Which of the crystals of space group Cm that contain sulfur has the wanted minimum direct gap?

The task is to find which of 8 crystals of space group Cm that contain sulfur has a minimum direct gap of 1.165 eV, within 0.030 eV. For this, the minimum direct gap of one candidate after another is calculated with PBE, using GPAW. The table below gives the known mean atomic mass of all candidates.

```json
[
  {"candidate": "Zn5CdS6", "mean atomic mass (u)": 52.6},
  {"candidate": "CaSiGe2S5", "mean atomic mass (u)": 41.5},
  {"candidate": "Zn6TeS5", "mean atomic mass (u)": 56.7},
  {"candidate": "Li2P2Te3S3", "mean atomic mass (u)": 55.5},
  {"candidate": "Ge2TeS", "mean atomic mass (u)": 76.2},
  {"candidate": "Zn3Cd5S8", "mean atomic mass (u)": 63.4},
  {"candidate": "In4Te2SeS", "mean atomic mass (u)": 103.2},
  {"candidate": "Ge2Sb2S5", "mean atomic mass (u)": 61.0}
]
```

Earlier results for crystals of space group Cm that contain sulfur show that those with a higher mean atomic mass mostly have a smaller minimum direct gap. This is used to guide the choice of the next candidate.

A value of 0.561 eV is obtained for In4Te2SeS, the first candidate. The result lies below the target. For this reason Ge2TeS is taken next, as its mean atomic mass is lower (76.2 u). A value of 0.699 eV is obtained. This result is too low, so a crystal with a lower mean atomic mass is chosen next: Zn6TeS5, whose mean atomic mass is 56.7 u. It gives 0.756 eV. The value is too low. The next candidate is therefore CaSiGe2S5, whose mean atomic mass of 41.5 u is lower, and 1.161 eV is found for it. With this crystal the target is reached, so no further candidates need to be calculated.